# Matching a target elastic constant C13 within crystals that contain magnesium

This entry searches 13 crystals that contain magnesium for one whose elastic constant C13 is 105 GPa to within 4 GPa. Candidates are calculated one after another with LDA, using VASP 6.6.1. The table below lists the formation energy for each candidate, taken from earlier calculations.

```
candidate  structure  formation energy (eV/atom)
Mg2SiSnN4        I-4                       -1.05
MgZnSe2          R3m                       -0.93
MgTiB4        P6/mmm                       -0.63
MgHf2ZnO6         R3                       -3.28
MgZn2CdO4      P-4m2                       -1.89
MgZn2O3         P3m1                       -2.14
CsKMgSe2       P-4m2                       -0.89
MgZn2Se3        P3m1                       -0.84
SrMgO2          R-3m                       -2.93
Mg3Te2Se        P3m1                       -0.95
Mg3ZnSe4      P4/mmm                       -1.06
MgZnO2          P3m1                       -2.36
MgSnO3           R-3                       -2.49
```

The choice is guided by earlier results for crystals that contain magnesium, in which the elastic constant C13 mostly falls as the formation energy rises.

The first candidate is MgZnSe2, with a calculated elastic constant C13 of 39 GPa. The value is too low, which points to a lower formation energy. The next choice, MgZnO2 at -2.36 eV/atom, yields 111 GPa. Following a straight line through the last two results, the target should lie at a formation energy of about -2.24 eV/atom. The nearest candidate still available is MgZn2O3, with -2.14 eV/atom, and it gives 102 GPa. The result lies within the allowed deviation from the target, and this crystal ends the search.